Searching among crystals that contain molybdenum for a chosen volume per atom

Calculations with PET-OMAD-S+D3(BJ), run in UPET, are used here to find which of 11 crystals that contain molybdenum has a volume per atom of 18.989 Å³, within a tolerance of 0.300 Å³, testing one candidate at a time.

The mean atomic mass of every candidate is already known and is listed in the table below.

| candidate | mean atomic mass (u) |
|---|---|
| Sr2ZnMoO6 (Fm-3m) | 43.26 |
| KLaMgMoO6 (F-43m) | 39.43 |
| WMoS4 (Pmma) | 68.01 |
| WMoSe4 (P-6m2) | 99.28 |
| ZrMo2O8 (P-3m1) | 37.37 |
| W2Mo2TeSe6S (P3m1) | 99.42 |
| WMoO4 (Cm) | 57.30 |
| Mo4Se7S (Cm) | 80.72 |
| Ba2CaMoO6 (I4/m) | 50.67 |
| WMo3Se5S3 (P3m1) | 80.23 |
| WMo3Se2S6 (P3m1) | 68.50 |

For crystals that contain molybdenum, earlier results suggest a useful rule: where the mean atomic mass is higher, the volume per atom is mostly larger too. This helps decide which candidate to try. We start with WMo3Se5S3. Its volume per atom is 17.806 Å³. Since the value falls short, the search moves to Mo4Se7S, whose mean atomic mass of 80.72 u is higher. It gives 18.385 Å³. The result is below the target. Turning to a crystal with a higher mean atomic mass, we pick WMoSe4 (99.28 u) and get 18.751 Å³. The value now falls within the accepted range around the target, so this is the crystal the search was after.